The question addressed here is what pressure gives CoCu2Ag (P4/mmm) a mean nearest-neighbour distance of 2.540 Å, within 0.002 Å. It is answered by a sequence of PBE calculations in GPAW 26.7.0. Calculations are available only at the following settings: 0, 2.5, 5 and 7.5 GPa.

The initial setting is 0 GPa, and the corresponding result is 2.566 Å. So far the result is too high. It is known that pressure usually brings the atoms closer together. The search therefore moves to 2.5 GPa, which yields 2.552 Å.

From the last two runs, a linear estimate puts the target at about 4.6 GPa. Of the settings available, 5 GPa lies closest, and there the result is 2.540 Å. With this result inside the tolerance, the search is complete after three runs.